You wanted to know what biaxial strain in the (010) plane brings the strain normal to the plane of MgTa2SnO8 (Amm2) to -0.4 %, give or take 0.1 %. I ran PBE calculations in GPAW 26.7.0 to find out. I should mention that I'm limited to -1, -0.5, +0.5 and +1 %, and runs at any other setting aren't possible.

A first calculation at -1 % came out at 0.7 %. Because a crystal that is stretched in a plane usually gets thinner across it, a value that is too high tells you which side of the range to search. I therefore went to -0.5 % and got 0.4 %.

Going by a straight line through the two most recent runs, the target should lie near +0.83 %. I used the nearest available setting, +1 %, which gave -0.7 %. A straight line through the last two runs reaches the target at about +0.59 %. The nearest available setting is +0.5 %, which gave -0.4 %. That falls within the tolerance, so no further runs were needed.